## The pressure at which CdCu2SiSe2S2 (Fmm2) reaches a set density

The density of CdCu2SiSe2S2 (Fmm2) depends on the pressure. The aim is a value of 5.10 g/cm³, within 0.01 g/cm³. The runs use PBEsol in the unnamed code. Calculations are available only at 0, 0.5, 1 and 2 GPa.

A first calculation at 0 GPa yields 5.03 g/cm³.

A result that is too low calls for a change of setting. The change is chosen because pressure raises the density. 1 GPa is taken next. It yields 5.09 g/cm³. This is within the tolerance. The search ends here.